**Determination of the biaxial strain in the (0001) plane that gives AlAgPt3O8 (R3m) a specified volume per atom**

The aim is to determine at which biaxial strain in the (0001) plane the volume per atom of AlAgPt3O8 (R3m) reaches 11.628 Å³, within 0.030 Å³. This is addressed with calculations at the MACE-MPA-0+D3(BJ) level in MACE 0.3.16. Calculations are available only at -2, -1, 0, +1 and +2 %.

The search begins at 0 %, where the result is 11.832 Å³. Stretching a crystal usually gives it more volume, as is known. As the value so far is too high, the search continues with -1 %, which produces 11.705 Å³.

The last two results, joined by a straight line, point to about -1.6 %. The nearest available setting is used, at -2 %, and gives 11.579 Å³. No available setting meets the target. The results for the adjacent settings -2 % and -1 % bracket 11.628 Å³, yet both fall outside the tolerance. The nearest result is that of -2 %, namely 11.579 Å³, and a straight line between the two results reaches the target at roughly -1.6 %.